The aim here is to find the biaxial strain in the (001) plane at which KTaO3 (cubic perovskite) has a band gap of 2.088 eV, within 0.007 eV. The calculations use LDA (VWN) in FLEUR. For the structures, we relied on a prior relaxation with r2SCAN. The available runs cover -2, -1, 0, +1 and +2 %, and nothing in between or beyond.

The search begins at +1 %, with a result of 2.005 eV. The target is higher than that, but one point isn't enough to know which way to go. A run at -1 % gives 2.084 eV. It is within the tolerance, so the search is done after two runs.